At which biaxial strain in the (0001) plane does the volume per atom of PbTe (NiAs type) reach 34.827 Å³, within 0.090 Å³? Calculations with PBE in VASP answer this. Only the settings -4.5, -3, -1.5 and 0 % are available for runs.

A first run at −1.5 % yields 35.396 Å³. The value is too high, and stretching a crystal usually gives it more volume. The next setting is therefore −3 %, with a result of 34.776 Å³. With this result inside the tolerance, the search for 34.827 Å³ is complete. By interpolation, the setting for exactly 34.827 Å³ is about −2.88 %.